A search of crystals that contain iron for a given density of states at the Fermi level

Which of 10 crystals that contain iron reaches a density of states at the Fermi level of 0.70 states/eV per atom, within 0.02 states/eV per atom? Candidates are calculated one after another with PBE in SIESTA.

Known mean atomic mass for all candidates is listed below.

| candidate | mean atomic mass (u) |
|---|---|
| FeCoNi (I4mm) | 57.8 |
| Mn2Fe3 (C2/m) | 55.5 |
| Fe3Co2 (C2/m) | 57.1 |
| Fe4Ni (C2/m) | 56.4 |
| VFe2Sn (Ama2) | 70.3 |
| Fe3Ni2 (Immm) | 57.0 |
| AlGaFe2 (P4/mmm) | 52.1 |
| MnFe4Pd2Pt (Pmmm) | 85.8 |
| ZnFeCoSi (F-43m) | 52.1 |
| Fe3Pt2 (Immm) | 111.5 |

For crystals that contain iron, earlier results link a higher mean atomic mass to a lower density of states at the Fermi level in most cases. This trend guides which candidate comes next.

The first candidate is Fe4Ni, with a density of states at the Fermi level of 0.87 states/eV per atom. The value is too high. VFe2Sn, whose mean atomic mass is higher at 70.3 u, gives 0.70 states/eV per atom. With this result inside the tolerance, this crystal is the answer. The search ends.